We want to find the strain along [1-100] under uniaxial stress at which V2WMoS8 (P-6m2) has a volume per atom of 17.022 Å³, give or take 0.020 Å³. To do so, we run calculations with PBE+D3(BJ) in the unnamed code. Only the following settings can be computed: -2, -1, 0, +1 and +2 %.

The first run, at −2 %, gives 16.694 Å³. With the current result too low, physics offers a clear hint: stretching a crystal usually gives it more volume. Following that hint, the search moves to −1 %, which gives 16.799 Å³. If the result changed in a straight line, the target would lie at about +1.1 %. The run at +1 %, the nearest available setting, gives 17.014 Å³. That result lies within the tolerance, and the search ends here, after three runs.